Goal: the biaxial strain in the (110) plane at which the volume per atom of Ti6Ni16Ge7 (Fm-3m) reaches 12.615 Å³, within 0.030 Å³. Calculations use PET-MAD-S 1.6 in UPET. Calculations can be done for 0, +1.2, +2.4 and +3.6 % and for no other settings.

First setting +3.6 %. The value comes out as 12.983 Å³. The result is too high. From physics, stretching a crystal usually gives it more volume. That points to +2.4 % as the next setting. +2.4 % gives 12.803 Å³.

A straight line through the last two runs reaches the target at about +1.1 %. The nearest available setting is +1.2 %. It gives 12.622 Å³. This lies within the tolerance. The search ends.